I used r2SCAN in GPAW to find which of 9 crystals of three elements reaches a band gap of 2.932 eV. The tolerance was 0.100 eV, and each run covered one candidate. The geometries come from an earlier relaxation with PBEsol. That is not the method behind the values here.

Each candidate's mean atomic mass is already available. I list them below.

```
candidate  structure  mean atomic mass (u)
Sc2InN3        P-3m1                 41.13
NiIr2Ru         P3m1                136.05
TaSiGe          P4mm                 93.89
LiNbO3          C2/m                 29.57
AlNiF5          Immm                 25.81
LiGa2Pt      Heusler                 85.37
NbO2F         P4/mmm                 35.98
Mn3GaC         Pm-3m                 49.31
CdPbSe2         R-3m                119.39
```

I went by a trend seen in earlier results for crystals of three elements. Those with a higher mean atomic mass mostly have a smaller band gap.

The search began with NbO2F. That gives 1.392 eV. This falls short. AlNiF5 has a lower mean atomic mass, 25.81 u, so I tried it next. It gives 2.873 eV. This is the one. The search among the crystals stops here.